Among 11 crystals that contain magnesium, a crystal with a formation energy of -2.420 eV/atom, within 0.080 eV/atom, is sought. Each candidate is calculated in turn with MACE-MPA-0 using MACE. Values of mean nearest-neighbour distance for all candidates are available from previous calculations:

| candidate | structure | mean nearest-neighbour distance (Å) |
|---|---|---|
| MgZn4CdO6 | R3 | 2.01 |
| Na4Mg2SeS3 | Fmm2 | 2.67 |
| MgCd7O8 | Pm | 2.16 |
| Mg2SiGeO6 | C2/m | 1.89 |
| BaMg4 | I4/mmm | 3.19 |
| SrMgO2 | Pnma | 2.15 |
| Mg3ZnTeS3 | Amm2 | 2.47 |
| MgSnPbTe3 | P3m1 | 3.12 |
| Mg2TiSnO6 | P4/mmm | 2.07 |
| MgZn2HgO4 | Cm | 2.03 |
| Mg3Zn5O8 | P3m1 | 2.00 |

Among crystals that contain magnesium, those with a larger mean nearest-neighbour distance have mostly had a higher formation energy in earlier results, and the search uses this as a guide. Candidate 1 is BaMg4, and the result is 0.012 eV/atom. Since the value exceeds the target, a crystal with a smaller mean nearest-neighbour distance is chosen next. This is Mg3Zn5O8, at 2.00 Å, which gives -2.019 eV/atom. Too high. Moving to a smaller mean nearest-neighbour distance, the next candidate is Mg2SiGeO6 (1.89 Å), with a result of -2.413 eV/atom. The result agrees with the target of -2.420 eV/atom within the tolerance. The search ends with this crystal.